**Looking among crystals of space group Pmm2 for a set effective hole mass**

One at a time, 12 crystals of space group Pmm2 are calculated with PBEsol in the unnamed code until one has an effective hole mass of 0.14 mₑ, within 0.02 mₑ.

The minimum direct gap of every candidate is already known from earlier calculations. The values are these.

```
candidate     minimum direct gap (eV)
TiSnPb2O6                         2.2
BeCdSeS                           1.5
Cs2Pb2Br3Cl3                      1.7
Al5InAs6                          1.2
AlGa3As3P                         1.0
TaPb2BiO6                         1.6
MgZn5Se6                          1.4
Zn3HgTe3S                         0.5
MgZn5Te6                          1.3
MgZn5S6                           2.2
Al2In4AsP5                        1.1
ZrSiGe2O6                         2.3
```

In earlier results for crystals of space group Pmm2, the effective hole mass was mostly larger where the minimum direct gap was larger. This rule, limited to crystals of space group Pmm2, informs the selection.

1. For Al5InAs6, the first candidate, the effective hole mass is 0.37 mₑ.
2. Since the value is too high, AlGa3As3P is chosen for its smaller minimum direct gap of 1.0 eV. Its result is 0.15 mₑ.

The crystal matches the target of 0.14 mₑ, so no further crystals need checking.